The question addressed here is at which biaxial strain in the (110) plane the density of La6InCdC2 (P4/mmm) comes to 6.318 g/cm³ within 0.010 g/cm³. Calculations with MACE-MPA-0 in MACE provide the answer. Runs can be carried out at 0, +0.8, +1.6 and +2.4 %, and at no other setting.

A first calculation at 0 % yields 6.486 g/cm³. It is known that stretching a crystal usually lowers its density. As the result so far is too high, the search moves to +0.8 %, where the value is 6.422 g/cm³.

A linear estimate from the last two results places the target near +2.10 %. The closest setting available, +2.4 %, yields 6.295 g/cm³. As +0.8 % and +2.4 % give results on either side of the target, the next setting is +1.6 %. It yields 6.358 g/cm³. Between the neighbouring settings +1.6 % and +2.4 % the result passes the target of 6.318 g/cm³, yet neither value is within the tolerance. The best available approximation is +2.4 %, which gives 6.295 g/cm³. Linear interpolation places the target at roughly +2.11 %.